Goal: among 12 crystals that contain fluorine, find one with a minimum direct gap of 5.010 eV within 0.200 eV. Each candidate is calculated in turn with PBE+D3(BJ) using VASP. Before the calculations, each structure was relaxed with PBE. Listed below: the known mean atomic mass of all candidates.

```
candidate,mean atomic mass (u)
CaF2 (Pmc2_1),26.0
CaF2 (rutile),26.0
AlF3 (R-3c),21.0
Sr2ClF3 (R3m),44.6
Ba2Cd2BiAsF2 (P4mm),102.7
CaF2 (fluorite),26.0
LiAgF2 (Pmn2_1),38.2
CaF2 (Pnma),26.0
CsTlBrF2 (Imm2),91.0
LiAgF2 (I-42d),38.2
SrCa2F6 (Immm),31.3
LiAgF2 (R-3m),38.2
```

Guiding the choice is a trend from earlier results for crystals that contain fluorine: those with a higher mean atomic mass mostly have a smaller minimum direct gap. A first calculation, for Ba2Cd2BiAsF2, returns 0.482 eV. With the value too low, Sr2ClF3 is tried next for its lower mean atomic mass of 44.6 u. Result: 5.846 eV. Since the result exceeds the target, CsTlBrF2 follows, with a higher mean atomic mass of 91.0 u, and yields 2.515 eV. Search closed without a match. Based on the results so far and the rule guiding the search, the wanted crystal should have a mean atomic mass between 44.6 u and 91.0 u, but no untried candidate falls in that range. The closest result was that of Sr2ClF3, at 5.846 eV.